Calculations with PBEsol, performed in VASP, are used to determine the biaxial strain in the (0001) plane at which the strain normal to the plane of Zr2NbN3 (P-3m1) equals -1.0 % to within 0.2 %. Calculations are available only at the following settings: -2, -1, +1 and +2 %.

At +2 %, the initial calculation yields -1.8 %. The result up to this point is too low. Given that a crystal that is stretched in a plane usually gets thinner across it, the setting -1 % is examined next. It gives 1.0 %. A linear estimate from the last two runs places the target near +1.1 %. The closest setting available is +1 %, which yields -0.9 %. The target is reached at +1 %, where the calculated value is -0.9 %.